**Screening films with (110) faces for a target band gap**

The task is to identify, among 12 films with (110) faces, one with a band gap of 3.7 eV within 0.2 eV. Calculations with r2SCAN+rVV10 in the unnamed code are carried out for one candidate at a time.

Earlier calculations provide the mean nearest-neighbour distance for every candidate, as set out in the following table.

\begin{tabular}{lrrr}
\hline
candidate & crystal structure & film & mean nearest-neighbour distance (Å) \\
\hline
HfO2(110) & P4\_2/mnm & 13.8 Å & 2.0086 \\
Pb7SeS6(110) & C2/m & 8.3 Å & 2.7107 \\
SiGeO4(110) & I4\_1md & 8.6 Å & 1.7587 \\
HfTiSi2Ge2(110) & F222 & 6.4 Å & 2.5007 \\
LaNiBi(110) & half-Heusler & 9.4 Å & 2.6328 \\
TiO2(110) & Pbcn & 3.5 Å & 1.7868 \\
PbSe(110) & rock salt & 6.6 Å & 2.9989 \\
Y2Si2O7(110) & C2/m & 10.7 Å & 1.7314 \\
YPtSb(110) & half-Heusler & 11.5 Å & 2.7635 \\
Hf2TiC3(110) & I4/mmm & 9.1 Å & 2.1974 \\
NiSi(110) & Pnma & 5.6 Å & 2.1741 \\
GaP(110) & zinc blende & 3.9 Å & 2.2768 \\
\hline
\end{tabular}

Within films with (110) faces, earlier results suggest that the band gap is mostly smaller where the mean nearest-neighbour distance is larger. The candidates are chosen with this in mind. The first candidate is Hf2TiC3(110), whose band gap comes out as 0.0 eV. The result lies below the target. Accordingly, Y2Si2O7(110) was selected, whose mean nearest-neighbour distance of 1.7314 Å is smaller. Its calculation yielded 4.8 eV. A linear estimate from the last two results suggests a mean nearest-neighbour distance of roughly 1.8382 Å. The closest remaining candidate is TiO2(110), with 1.7868 Å, whose calculation yielded 3.6 eV. This crystal is therefore the one sought, and the search is concluded after three runs.